Which share of S replaced by Se brings the formation energy of W3MoTe2S6 (Pm) to -0.758 eV/atom, within 0.010 eV/atom, can be answered with r2SCAN+D3(BJ) calculations in VASP 6.6.1, and that is what was done here. We can run the calculation at 0, 16.7, 50, 83.3 and 100 % and at no other setting.

The search begins at 16.7 %, which gives -0.711 eV/atom. The result lies above the target, and a second run at 83.3 % is needed to see which way the value moves. It comes out at -0.540 eV/atom. The direction was wrong, so the search turns around to 0 %, where the result is -0.752 eV/atom. That meets the target within the tolerance, so we can stop here.